Among 11 crystals of three elements, we look for a maximum zone-centre phonon frequency without LO shift of 510.96 cm⁻¹, within 20.00 cm⁻¹. The maximum zone-centre phonon frequency without LO shift of each candidate is calculated in turn, with LDA in SIESTA.

Before starting, it helps to look at what is already known. The mean nearest-neighbour distance of each candidate has been calculated before and is given below.

```
candidate     structure  mean nearest-neighbour distance (Å)
Mg3AsP             Pmm2                                 2.60
TiSnF6            Fm-3m                                 1.92
LiAuS2             Pnnm                                 2.44
InIrP      half-Heusler                                 2.61
Al4CoIr          P4/mmm                                 2.45
NaLi5P2            P3m1                                 2.49
Ni2NCl            P-4m2                                 1.94
TiNb2Se6            R-3                                 2.56
Ga2Ge2Se5         P-3m1                                 2.64
Ge2Bi2Se5         P-3m1                                 2.83
NbCu3S4           P-43m                                 2.31
```

Among crystals of three elements, a larger mean nearest-neighbour distance has mostly gone with a lower maximum zone-centre phonon frequency without LO shift in earlier results. This tells us where to look first.

We begin with TiNb2Se6, which gives 313.90 cm⁻¹.

We fell short, so next comes LiAuS2, whose mean nearest-neighbour distance of 2.44 Å is smaller. Its result is 334.30 cm⁻¹.

That is too low, so we turn to a crystal with a smaller mean nearest-neighbour distance: NbCu3S4, with 2.31 Å. It gives 441.58 cm⁻¹.

To bring the result up, we pick a crystal with a smaller mean nearest-neighbour distance, namely Ni2NCl at 1.94 Å. The calculation gives 775.75 cm⁻¹.

After four runs, the search ends without a match. The results so far, together with the rule that guided the search, place the wanted crystal at a mean nearest-neighbour distance between 1.94 Å and 2.31 Å, but none of the untried candidates falls in that range. The closest result was that of NbCu3S4, at 441.58 cm⁻¹.